At what biaxial strain in the (001) plane does the density of InPd5As (P4/mmm) reach 10.64 g/cm³, within 0.03 g/cm³? Calculations with PET-MAD-S 1.6 in UPET are used to answer this. The available settings are limited to -3, -1.5, 0, +1.5 and +3 %.

We start at −3 %, which gives 10.92 g/cm³.

The value so far is too high. Since stretching a crystal usually lowers its density, the next setting is −1.5 %, which gives 10.77 g/cm³.

The last two runs, joined by a straight line, point to about −0.2 %. At 0 %, the nearest available setting, the result is 10.62 g/cm³.

The result lies within the tolerance, so the search stops here.